**Selecting one of the films with (11-20) faces by its surface energy**

Goal: among 14 films with (11-20) faces, find one with a surface energy of 1.12 J/m² within 0.05 J/m². The surface energy is computed with SevenNet-0 in SevenNet for one candidate after another. From earlier calculations I already have the mean nearest-neighbour distance of every candidate. They are listed here.

| candidate | crystal structure | film | mean nearest-neighbour distance (Å) |
|---|---|---|---|
| LaCu2(11-20) | P6/mmm | 10.7 Å | 2.676 |
| CoNiSi4(11-20) | R-3m | 5.6 Å | 2.279 |
| MoP(11-20) | WC type | 8.1 Å | 2.414 |
| TiZnO3(11-20) | R-3 | 7.6 Å | 1.887 |
| Zn5Te2Se2S(11-20) | R3m | 4.1 Å | 2.414 |
| AlInSbP(11-20) | P3m1 | 8.5 Å | 2.523 |
| SrAuBi(11-20) | P6_3/mmc | 9.8 Å | 2.937 |
| AlGaSbAs(11-20) | R3m | 8.4 Å | 2.503 |
| ZrHfTiN3(11-20) | P3m1 | 9.4 Å | 2.116 |
| ScZnInO4(11-20) | R3m | 8.5 Å | 2.013 |
| AlGaSbP(11-20) | R3m | 4.1 Å | 2.417 |
| LuZnCuAs2(11-20) | P3m1 | 6.0 Å | 2.507 |
| BaLiBi(11-20) | P-6m2 | 12.1 Å | 3.044 |
| MgZnO2(11-20) | R3m | 4.8 Å | 1.913 |

Earlier results for films with (11-20) faces show that those with a larger mean nearest-neighbour distance mostly have a lower surface energy. This relation guides the choice among the candidates.

First run: ScZnInO4(11-20), giving 0.97 J/m². Below the target, so next comes MgZnO2(11-20), whose mean nearest-neighbour distance is smaller at 1.913 Å. It gives 1.15 J/m². The result meets the target value 1.12 J/m², so this is the crystal I was looking for.